Selecting among crystals that contain niobium by elastic constant C33

The task is to find, among 9 crystals that contain niobium, a crystal whose elastic constant C33 is 241 GPa within 10 GPa. Each candidate is calculated in turn with PET-OMAD-S, using UPET. Table: volume per atom for each candidate, taken from earlier calculations.

\begin{tabular}{lrr}
\hline
candidate & structure & volume per atom (Å³) \\
\hline
Nb4CN3 & P4/mmm & 10.63 \\
Nb2S5 & I4/mmm & 33.71 \\
NbVC2 & R3m & 12.49 \\
Ta2Nb3P5 & R-3m & 15.99 \\
Nb3C2 & P4/mbm & 11.81 \\
HfTi2NbN4 & P-6m2 & 10.10 \\
TaNbC2 & P4/nmm & 10.99 \\
Nb5CN4 & R-3m & 10.63 \\
TaNbP2 & P4/mmm & 15.85 \\
\hline
\end{tabular}

Earlier results for crystals that contain niobium show that those with a larger volume per atom mostly have a lower elastic constant C33. This guides the choice of the next candidate.

The calculation for NbVC2, the first candidate, gives 284 GPa. The value exceeds the target. A crystal with a larger volume per atom is next, TaNbP2 with 15.85 Å³, and it gives 381 GPa. The step to TaNbP2 went the wrong way, contrary to the rule of thumb. The volume per atom is only part of the picture. As the last result is too high, we pick Ta2Nb3P5, whose volume per atom of 15.99 Å³ is larger, and find 242 GPa. That meets the tolerance. The search ends here after three runs.